At which biaxial strain in the (001) plane does the volume per atom of SiGe3Sn4 (Cm) come to 27.559 Å³, within a tolerance of 0.100 Å³? Calculations with PET-OMAD-S, carried out in UPET 0.3.1, are used to answer this. Runs were possible at -3, -1.5, 0, +1.5 and +3 % only, and the discussion below is confined to these settings.

Beginning at 0 %, the first run returns 28.100 Å³. At -3 %, the calculation gives 27.133 Å³. This setting was selected because the preceding value was too high and because stretching a crystal usually gives it more volume. Linear estimation from the two latest runs suggests a setting of about -1.7 %. The nearest available choice, -1.5 %, is calculated next and yields 27.620 Å³. This lies within the tolerance, and the search therefore ends after three runs.